The question was which biaxial strain in the (10-10) plane brings the mean nearest-neighbour distance of GaN (wurtzite) to 1.948 Å, give or take 0.001 Å. I answered it with PET-OMat-S runs in UPET 0.3.1. Keep in mind that the settings are limited to -2, -1, 0, +1 and +2 %.

I began with a run at 0 %. It came out at 1.967 Å. The value is too high. From physics, stretching a crystal usually moves its atoms apart. So the next run uses -1 %. The result is 1.957 Å. A linear estimate from the last two runs puts the target near -1.9 %. I used -2 %, the closest setting available. The result was 1.948 Å. This lies within the tolerance of the target. The search took three runs.